## Crystals of space group P6/mmm screened by degree of spin polarisation near the Fermi level

Question: which of the 11 crystals of space group P6/mmm has a degree of spin polarisation near the Fermi level of 36 %, within 2 %? The degree of spin polarisation near the Fermi level is calculated with PBE in GPAW, one candidate at a time. The table lists the mean nearest-neighbour distance of each candidate as obtained in earlier calculations.

\begin{tabular}{lr}
\hline
candidate & mean nearest-neighbour distance (Å) \\
\hline
CaNi5 & 2.50 \\
LaRu3Sn2 & 2.79 \\
YCo5 & 2.50 \\
FeSn & 2.66 \\
LaFe3Si2 & 2.52 \\
Zn4FeCu & 2.50 \\
TiGa2 & 2.65 \\
YNi5 & 2.50 \\
FeSi & 2.40 \\
LaFe3Sn2 & 2.77 \\
LaNi5 & 2.53 \\
\hline
\end{tabular}

In earlier results for crystals of space group P6/mmm, the degree of spin polarisation near the Fermi level is mostly lower where the mean nearest-neighbour distance is larger. This is used to select among the candidates. Starting with FeSn, the degree of spin polarisation near the Fermi level comes out as 17 %. Too low, so a crystal with a smaller mean nearest-neighbour distance is next: LaNi5, with mean nearest-neighbour distance 2.53 Å. It gives 37 %. This crystal is the one sought, and the search ends.